# Target formation energy within crystals of four elements

Target: a formation energy of −0.48 eV/atom, within 0.06 eV/atom, among 9 crystals of four elements. Candidates are run one by one with PBE in SIESTA.

The table lists the volume per atom of every candidate, taken from earlier calculations.

```
candidate   structure  volume per atom (Å³)
LuYAu2Bi4        P4mm                  26.5
Cd5TeSe3S        Imm2                  29.8
KNa2Au3Sb2        R3m                  27.9
Ti2NbWO8         P2/m                  11.2
TaNbAs2O10         Pm                  13.8
ZrHf2Nb2N5       R-3m                  11.5
Si4GeSn2C          Pm                  21.9
AlGaPN            R3m                  16.2
Al5SbAs3P3         Cm                  23.1
```

Among crystals of four elements, a larger volume per atom has mostly gone with a higher formation energy in earlier results, and the choice follows this.

The search starts with ZrHf2Nb2N5, which gives −1.65 eV/atom.

That is too low, so a crystal with a larger volume per atom is next: Si4GeSn2C, at 21.9 Å³. It gives 0.31 eV/atom.

A linear estimate gives a volume per atom of about 17.7 Å³. The closest remaining candidate is AlGaPN, at 16.2 Å³, with −0.45 eV/atom.

That matches the target of −0.48 eV/atom, so this is the crystal sought. The search ends after three runs.